At which strain along [001] under uniaxial stress does the minimum direct gap of Ba2ZrTiO6 (P4/mmm) come to 2.04 eV, within 0.01 eV? This question is answered here with LDA calculations in VASP 6.6.1. Only the settings 0, +1.5, +3 and +4.5 % were available for the runs.

I started with a run at +3 %, which gives 2.15 eV. Because the value is too high and the direction is not yet known, the next run was made at +1.5 %, and it gives 2.03 eV. This value is sufficiently close to the target, and so no further runs were needed.